### Screening crystals of four elements by minimum direct gap

Calculations in VASP 6.6.1 with r2SCAN+D3(BJ) give the minimum direct gap of one candidate at a time. The search covers 12 crystals of four elements. The target is 2.01 eV, within 0.06 eV. Each crystal structure was first relaxed with PBE+D3(BJ), then used in these calculations.

Each candidate comes with a known mean atomic mass:

| candidate | mean atomic mass (u) |
|---|---|
| Al2Ga5InSe8 (P3m1) | 72 |
| GeSn2Se4S2 (Cm) | 77 |
| AlSb2AsP2 (Cm) | 68 |
| Na4SrTe2F2 (P4/mmm) | 53 |
| BiAsTeSe2 (R3m) | 114 |
| SiSnSe2S2 (Pm) | 61 |
| Mg3Ga2Cl2O5 (I4/mmm) | 30 |
| CaZnSn2O4 (P4mm) | 51 |
| GaB5P2N4 (Amm2) | 20 |
| LaBiS2O (P4/nmm) | 86 |
| Al4Te2SeS (P3m1) | 59 |
| Sb2As2Te3Se3 (Cm) | 101 |

Among crystals of four elements, a higher mean atomic mass mostly goes with a smaller minimum direct gap. Earlier results show this. We use it to pick the next candidate.

Candidate one is Al2Ga5InSe8. Its calculated minimum direct gap is 1.31 eV.

This falls short. A lower mean atomic mass should help, so CaZnSn2O4 is tried. Its mean atomic mass is 51 u, its result 2.01 eV.

It meets the tolerance. This crystal is the answer, found after two runs.